**Search over strain along [001] under uniaxial stress for a chosen density of TaNbAl6 (C2/m)**

Goal: find the strain along [001] under uniaxial stress that brings the density of TaNbAl6 (C2/m) to 5.757 g/cm³, give or take 0.005 g/cm³. Method: PBEsol, code: VASP 6.6.1. Only 0, +0.8, +1.6 and +2.4 % are available as settings for a run.

At 0 % the result is 5.790 g/cm³. The value so far is too high. Since stretching a crystal usually lowers its density, the next setting to try is +1.6 %, which gives 5.728 g/cm³. A straight line through the last two runs reaches the target at about +0.85 %. The nearest setting we can use is +0.8 %, and it gives 5.759 g/cm³. That is close enough to 5.757 g/cm³ to count, so the search ends after three runs.

The table below collects every run mentioned so far, kept in the order it was carried out.

```
strain (%)	density (g/cm³)
0	5.790
1.6	5.728
0.8	5.759
```